Here we search 15 crystals that contain antimony for an elastic constant C33 of 75.26 GPa. The tolerance is 6.00 GPa. We calculate one candidate after the other with PET-OMat-S+D3(BJ) in UPET.

First, the mean nearest-neighbour distance of every candidate. Earlier calculations give these values:

| candidate | structure | mean nearest-neighbour distance (Å) |
|---|---|---|
| AlGa4Sb5 | R3m | 2.6547 |
| BiSbTe3 | R3m | 3.0627 |
| Sb2Te2S | R3m | 2.8966 |
| BiSb3S6 | R3m | 2.7170 |
| Ga4B2Sb3As3 | P3m1 | 2.3866 |
| Ti2GaPt2Sb | I-42d | 2.5741 |
| Ga4In2Sb3As3 | P3m1 | 2.5490 |
| InSb | wurtzite | 2.8349 |
| ZrTiCo2Sb2 | P-4m2 | 2.5582 |
| Mg3Sb2 | P-3m1 | 2.8618 |
| Ga4InSbAs4 | R3m | 2.4965 |
| Al5Sb2P3 | I-4m2 | 2.4421 |
| AlGaSbAs | R3m | 2.5161 |
| Al4Sb2AsP | I-42m | 2.4724 |
| Ga5InSb6 | P3m1 | 2.6740 |

To choose, we use what earlier results show for crystals that contain antimony. Those with a larger mean nearest-neighbour distance mostly have a lower elastic constant C33. We start with Ti2GaPt2Sb. The result is 199.11 GPa. That is too high. So next we pick a crystal with a larger mean nearest-neighbour distance: Mg3Sb2, at 2.8618 Å. It gives 77.12 GPa. That is close enough to 75.26 GPa. This crystal is the one we wanted.